We look for a density of 11.3 g/cm³, to within 0.3 g/cm³, among 13 crystals that contain tantalum, calculating the candidates one by one with r2SCAN+SOC in the unnamed code. The mean atomic mass of each candidate is already known and is listed below.

```
candidate           mean atomic mass (u)
Ta2Al3Ni (R-3m)                    83.59
LaTaO4 (Pbca)                      63.98
TaSn2 (I4/mcm)                    139.46
ScTaN2 (P6_3/mmc)                  63.48
K2TaNbO6 (P4/mmm)                  44.80
Ta2C (CdI2 type)                  124.64
TiTaAl5Mo (P4/mmm)                 57.46
TaMo3N4 (P-6m2)                    65.60
TaMo7 (P4/mmm)                    106.57
ZrHf2TaN4 (P3m1)                   85.65
TaSiGe (I4mm)                      93.89
HfTa3C4 (Pmmm)                     96.17
Ta2Nb2CN (P3m1)                    95.62
```

Previous results for crystals that contain tantalum point to a simple trend, in which those with a higher mean atomic mass mostly also have a higher density. The choice of candidates follows this trend. Our first choice is TaMo3N4. Its density is 10.7 g/cm³. Too low, so we move to a higher mean atomic mass and try Ta2Al3Ni (83.59 u). Its result is 9.5 g/cm³. The rule of thumb fails for Ta2Al3Ni, whose result lies further from the target. So the mean atomic mass is not all that counts. We continue. To bring the result up, we choose TaMo7, whose mean atomic mass is higher at 106.57 u. The calculation gives 11.1 g/cm³. So this is the crystal in question, and no further candidates need to be checked.